The question here is which share of Ba replaced by Sr brings the lattice parameter a of BaLiP (P6_3/mmc) to 4.390 Å, within 0.006 Å. We answer it with PET-OMAD-S calculations in UPET. The possible settings are 0, 25, 50, 75 and 100 %. Runs at other values are not an option.

To begin with, a run at 50 % gives 4.406 Å.

It is too high so far, but one run alone cannot tell us which way to move. A second run at 75 % gives 4.376 Å. The target of 4.390 Å turns out to lie in a gap between two neighbouring settings, 50 % and 75 %. Neither result is within the tolerance, so no setting qualifies. The closer one is 75 %, with 4.376 Å, and a straight-line estimate between them places the target at about 63 %.